### Finding the biaxial strain in the (0001) plane that gives TiMnO3 (R-3) a chosen maximum atomic spin moment

This search looks for the biaxial strain in the (0001) plane that gives TiMnO3 (R-3) a maximum atomic spin moment of 4.759 μB ± 0.006 μB. The runs are made with PBE in CP2K. All calculations start from structures relaxed with PBEsol. The available settings are limited to -4.5, -3, -1.5 and 0 %.

The first run, at 0 %, gives 4.793 μB. The first run used an end setting. Its result is too high. So the remaining candidates all lie on one side. The run at −3 % comes next. It yields 4.713 μB. A linear estimate from the last two runs puts the target at about −1.3 %. The closest setting on offer is −1.5 %. It gives 4.755 μB. This is within the tolerance. The search ends.